Screening of crystals that contain zirconium for a target bulk modulus

We sought, among 11 crystals that contain zirconium, a crystal with a bulk modulus of 261.24 GPa, within 4.00 GPa. The bulk modulus was calculated for one candidate at a time with PET-OMAD-S in UPET.

For reference, the values of volume per atom obtained in earlier calculations are summarised below for all candidates.

| candidate | structure | volume per atom (Å³) |
|---|---|---|
| Zr2HfSi3N8 | P1 | 11.6 |
| MgScZr6Si8 | C2 | 17.3 |
| ZrTaVSi6 | P2 | 14.3 |
| Zr3Hf4N7 | R-3m | 11.6 |
| ZrMoSi4 | Cmme | 14.7 |
| ZrWC | P3m1 | 14.1 |
| ZrTiN2 | P4/mmm | 10.7 |
| ZrPdSi | Pnma | 16.1 |
| Zr7HfC2N6 | Pm | 12.0 |
| Zr3Ti3C2N4 | Pmm2 | 10.8 |
| ZrHfTi2MoN5 | Cm | 10.4 |

The choice of the next candidate draws on earlier results for crystals that contain zirconium, in which a larger volume per atom was mostly accompanied by a lower bulk modulus.

Starting with ZrPdSi, the calculated bulk modulus is 155.80 GPa. The result is under the target, so we moved to Zr2HfSi3N8, a crystal with a smaller volume per atom (11.6 Å³). Its value is 149.68 GPa. That Zr2HfSi3N8 lies further from the target than expected shows that the volume per atom is not all that matters. Being below the target, this result points to a smaller volume per atom. ZrHfTi2MoN5, with 10.4 Å³, was therefore calculated next and gives 260.33 GPa. This crystal meets the requirement, and no further candidates were examined.